We seek the biaxial strain in the (100) plane at which Zn2CdHgS4 (Cm) has a volume per atom of 21.8 Å³, to within 0.1 Å³, and determine it with PBEsol calculations in VASP. We are restricted to the settings -3, -2, -1 and 0 %, since these are the only ones for which calculations can be run.

Starting at 0 %, we find 22.1 Å³. It helps here to recall that stretching a crystal usually gives it more volume. The value obtained so far is too high, so the next run uses −1 %, on the side this indicates, and yields 21.8 Å³. This lies within the tolerance of the target, so the search ends after two runs.